# TiTaGe2 (Amm2): adjusting thickness of a film with (010) faces to reach a prescribed density of states near the Fermi level

Calculations with PBE, performed in VASP, are used to determine the thickness of a film with (010) faces at which the density of states near the Fermi level of TiTaGe2 (Amm2) equals 0.921 states/eV per atom to within 0.010 states/eV per atom. Calculations are available only at the following settings: 4.5, 6.1, 7.6 and 9.1 Å.

At 9.1 Å, the initial calculation yields 0.825 states/eV per atom.

The initial calculation was made at an extreme setting and produced a value below the target. This leaves only settings on one side, and the search proceeds to 7.6 Å, for which the result is 0.855 states/eV per atom.

Although the change was in the right direction, the target was not reached. Continuing to 6.1 Å yields 0.927 states/eV per atom.

This agrees with the target of 0.921 states/eV per atom within the tolerance, and the search ends after three runs.